The aim is to find the pressure at which CsKICl (P4/mmm) has a mean nearest-neighbour distance of 3.427 Å, to within 0.006 Å. Calculations use WC in SIESTA 5.4.2. The available settings are 0, 0.5, 1 and 2 GPa. No other settings can be run.

First run: 1 GPa, giving 3.366 Å.

So far the value is too low. We know that pressure usually brings the atoms closer together. The search therefore moves to 0 GPa and obtains 3.429 Å.

This lies within the tolerance. The search stops here, after two runs.

By interpolation, a value of exactly 3.427 Å corresponds to about 0.032 GPa.